We want the thickness of a film with (11-20) faces at which Al2SbAs (R3m) has an ionisation energy of 5.090 eV, within 0.004 eV. To find it, runs are made with PBEsol in VASP 6.6.1. The geometries were not relaxed with the method used here but beforehand with PBE. The choice of settings is limited to 6.3, 8.5, 10.6 and 12.7 Å, and no further values can be calculated.

The search starts at 6.3 Å. The result there is 5.103 eV. With the first setting already at the limit of the range and its result too high, every remaining candidate lies on one side. Next in line is 8.5 Å, with a result of 5.092 eV. The result falls within the tolerance, so no further runs are needed. In all, two runs were made.